Determination of the thickness of a film with (100) faces that gave CsHF2 (I4/mcm) the wanted minimum direct gap

At which thickness of a film with (100) faces does the minimum direct gap of CsHF2 (I4/mcm) come to 6.394 eV, within 0.009 eV? LDA calculations in SIESTA were used to find out. The crystal structures had been relaxed with PBEsol beforehand. The calculations could be set up at 6.1, 9.2, 12.2 and 15.3 Å and at no other settings.

Run one was done at 6.1 Å and gave 6.769 eV. Since the first run was already at the limit of the range and gave too high a value, the remaining settings all lay in one direction. 9.2 Å was selected next. Result: 6.521 eV. The step had not gone far enough. Going on to 12.2 Å gave 6.416 eV. Moving further in the same direction, a run at 15.3 Å yielded 6.394 eV. That value lay within the tolerance, and the search was closed.